Target: a density of 2.651 g/cm³ for Al (P6_3/mmc), within 0.002 g/cm³. The setting varied is biaxial strain in the (0001) plane, and each run is carried out with revPBE in SIESTA 5.4.2. Runs are possible at 0, +1, +2 and +3 % and at no other setting.

A first calculation at 0 % returns 2.734 g/cm³.

At this point the result is too high. It is known that stretching a crystal usually lowers its density, so the search moves to +1 %, obtaining 2.691 g/cm³.

The last two runs, joined by a straight line, point to about +1.9 %. Running at the nearest available setting, +2 %, gives 2.658 g/cm³.

Since the value has moved towards the target but not reached it, +3 % is tried next, with a result of 2.647 g/cm³.

The workflow reports no suitable setting. The target, 2.651 g/cm³, falls between the results of the adjacent settings +2 % and +3 %, and neither is within the tolerance. +3 % is the closer, giving 2.647 g/cm³. A linear estimate puts the crossing at about +2.6 %.